The target is a lattice parameter a of 4.940 Å for InN (zinc blende). A deviation of up to 0.007 Å is acceptable. We change the pressure and calculate with r2SCAN in the unnamed code. Keep in mind that only a few settings are available. They are 0, 5, 10 and 15 GPa.

We begin at 10 GPa. The first run gives 4.896 Å. The current value is too low. Here the physics helps, since pressure usually shortens the lattice parameters. The next setting is therefore 0 GPa. It gives 4.999 Å.

The last two runs define a straight line. That line hits the target near 5.7 GPa. We run at 5 GPa, the nearest setting, and obtain 4.944 Å. That is what we wanted. The target of 4.940 Å is reached within the tolerance, and the search ends after three runs.